The question now is at which pressure the minimum direct gap of BN (wurtzite) reaches 8.25 eV, to within 0.01 eV. I answer it with PBEsol calculations in VASP. The runs I have available cover 0, 4, 8 and 16 GPa and nothing in between.

I begin at 0 GPa, which gives 8.20 eV.

Since the first run sat at the edge of the range and fell short, I can only move in one direction. I take 4 GPa and obtain 8.25 eV.

This is near enough to 8.25 eV, and the search is finished.